At which biaxial strain in the (100) plane does the strain normal to the plane of Mg2SiSnN4 (I-4) reach −1.422 %, within 0.300 %? This is answered with PBEsol calculations in VASP. The available settings are limited to -3, -1.5, +1.5 and +3 %.

The search begins at +3 %, with a result of −3.319 %.

The value is too low. Since a crystal that is stretched in a plane usually gets thinner across it, the next setting is +1.5 %, which gives −1.603 %.

The target is −1.422 %, and this result is within tolerance. The search ends after two runs.